Using PBE+D3(BJ) in CP2K, we go through 9 crystals that contain aluminium one by one, looking for an elastic constant C33 of 80.2 GPa within 3.0 GPa. For each candidate, the volume per atom from earlier calculations is as follows.

| candidate | structure | volume per atom (Å³) |
|---|---|---|
| BaAlSi | P-6m2 | 27.044 |
| AlInP2 | P-4m2 | 22.840 |
| Al3As2P | P3m1 | 21.933 |
| Al5As3P2 | R3m | 21.816 |
| LiAlTe2 | R3m | 28.439 |
| Al2GaN3 | I-4m2 | 10.821 |
| InAlSb2 | R3m | 32.141 |
| LaAlS3 | I-4m2 | 25.507 |
| Al2GaSb3 | I-4m2 | 29.163 |

For crystals that contain aluminium, earlier calculations suggest that the volume per atom and the elastic constant C33 tend to move in opposite directions: a larger volume per atom mostly means a lower elastic constant C33. That guides which candidate to try.

To start, we calculate AlInP2 and get 107.5 GPa. Being too high, this points towards a larger volume per atom. The candidate LaAlS3, with a volume per atom of 25.507 Å³, gives 127.3 GPa. This time the rule of thumb did not hold: LaAlS3 took us further from the target. So the volume per atom is not all that matters here. The search goes on. Being too high, this points towards a larger volume per atom. The candidate LiAlTe2, with a volume per atom of 28.439 Å³, gives 51.4 GPa. Drawing a straight line through the last two points, the target should sit at a volume per atom near 27.326 Å³. The closest remaining candidate is BaAlSi at 27.044 Å³, which gives 79.4 GPa. This crystal meets the requirement, which finishes the search after four runs.